Calculations with r2SCAN in the unnamed code determine at which biaxial strain in the (10-10) plane the maximum zone-centre phonon frequency without LO shift of AlInO3 (P6_3/mmc) reaches 752 cm⁻¹, to within 4 cm⁻¹. Only the settings -1, 0, +1 and +2 % can be computed.

A first calculation at 0 % returns 784 cm⁻¹.

This is too high, and a single run does not show which way to go. A second run at −1 % gives 807 cm⁻¹.

A straight line through the last two runs reaches the target at about +1.4 %. The nearest available setting, +1 %, gives 761 cm⁻¹.

The last step went the right way but not far enough. The next run, further on at +2 %, gives 739 cm⁻¹.

Between +1 % and +2 % the result crosses 752 cm⁻¹, yet neither setting falls within tolerance. The nearer of the two is +1 %, giving 761 cm⁻¹. Interpolating linearly between them gives about +1.4 % for the target.